I looked for the biaxial strain in the (110) plane that brings the strain normal to the plane of AlCuS2 (I-42d) to -1.0 %, within 0.2 %, using r2SCAN in the unnamed code and trying one setting after another. I should add that I can only run the calculations at -3, -1.5, +1.5 and +3 % and at nothing in between.

The first run, at +3 %, gave -2.2 %.

Since the value was too low and a crystal that is stretched in a plane usually gets thinner across it, the sensible next step was +1.5 %. It gave -1.1 %.

Since this lies within the tolerance, the search was complete after two runs.